Searching crystals of space group F-43m for a target volume per atom

Using PBE in SIESTA 5.4.2, we calculate the volume per atom of candidates from a set of 11 crystals of space group F-43m, one at a time, until one lies within 0.300 Å³ of 15.492 Å³. We already know the mean atomic mass of all candidates. Here it is:

| candidate | mean atomic mass (u) |
|---|---|
| KSrHfBiO6 | 61.02 |
| Mg4GaRe | 58.86 |
| Zn4GaRe | 86.24 |
| BaCaFeH6 | 26.59 |
| CsKTeCl6 | 56.92 |
| Mg4TiSiO8 | 21.51 |
| MnCoNiGe | 61.30 |
| TaWMo2 | 139.17 |
| Li2AuGe | 70.87 |
| HfZn4SnO8 | 49.05 |
| Li2AgBi | 82.68 |

Within crystals of space group F-43m, earlier results link the two properties. Crystals with a higher mean atomic mass mostly have a larger volume per atom, and we pick the next candidate with this in mind.

First we calculate Mg4TiSiO8 and get 10.369 Å³. To bring the result up, we choose HfZn4SnO8, whose mean atomic mass of 49.05 u is higher. Its result is 12.034 Å³. Since the result is too low, the next candidate should have a higher mean atomic mass. We take Li2AuGe (70.87 u) and get 15.364 Å³. This crystal meets the target of 15.492 Å³ within the tolerance, so we stop after three runs.